## Screening crystals that contain titanium for a target mean nearest-neighbour distance

This search covers 13 crystals that contain titanium. The aim is a mean nearest-neighbour distance of 2.367 Å, within 0.030 Å, calculated with PBEsol in VASP 6.6.1, one crystal after another.

Known beforehand for all candidates, the mean atomic mass is:

```
candidate          mean atomic mass (u)
Ti6InSn (Pm-3)                    65.09
TiTaSi2 (Immm)                    71.25
HfTi2N3 (Immm)                    52.71
TiPd4Ge (P-6m2)                   91.03
TiGaCu2 (Heusler)                 61.17
Ti2Te3 (P-31c)                    95.71
Ti2VWSe8 (Cmm2)                   80.19
TiVMnRu (P4mm)                    63.70
TiRh (P4/nmm)                     75.39
TiTa2VSi4 (Pmm2)                  71.63
HfTi2SiO8 (P2/m)                  35.86
TiV3CoPd3Si4 (Pm)                 57.60
La4Ti3O12 (R-3)                   46.91
```

Within crystals that contain titanium, earlier results show that a higher mean atomic mass mostly means a larger mean nearest-neighbour distance. The search relies on this rule for these crystals only. Starting candidate TiGaCu2. Result: 2.572 Å. Above target, so a lower mean atomic mass is next: La4Ti3O12 (46.91 u) gives 2.015 Å. Linear estimate: a mean atomic mass of about 55.92 u. Nearest remaining candidate: TiV3CoPd3Si4 (57.60 u). Result: 2.387 Å. That settles it. This crystal is the one sought, found after three runs.